### The share of Si replaced by Ge needed for a chosen entropy at 298 K in HfSiS (P4/nmm)

For HfSiS (P4/nmm), which share of Si replaced by Ge brings the entropy at 298 K to 29.15 J/(K·mol of atoms), within 0.20 J/(K·mol of atoms)? We calculate it with PET-OMAD-S, using UPET. Only 0, 25, 50, 75 and 100 % are possible settings for a run here.

Run one, at 0 %: 25.68 J/(K·mol of atoms). The first run used a setting at the end of the range. Its result was too low. Only settings on one side remain. The next run uses 50 %. It gives 28.02 J/(K·mol of atoms). A straight line through the last two runs reaches the target at about 74 %. The nearest available setting is 75 %, and it gives 29.25 J/(K·mol of atoms). That meets the target: 75 %, with 29.25 J/(K·mol of atoms), after three runs.